### Finding the strain along [010] under uniaxial stress that gives AlIn2N3 (Cmc2_1) the volume per atom we want

To find the strain along [010] under uniaxial stress at which the volume per atom of AlIn2N3 (Cmc2_1) comes to 14.26 Å³ (within 0.01 Å³), I did a series of RPBE calculations with SIESTA 5.4.2. Only -3, -2, -1 and 0 % are available as settings for these runs.

Starting at 0 %, the calculation gave 14.38 Å³.

With the current value too high, and given that stretching a crystal usually gives it more volume, the sensible next step was −2 %. It produced 14.25 Å³.

With that, the target of 14.26 Å³ is met within the tolerance, and the search is done.

An interpolation between the runs places exactly 14.26 Å³ at about −1.85 %.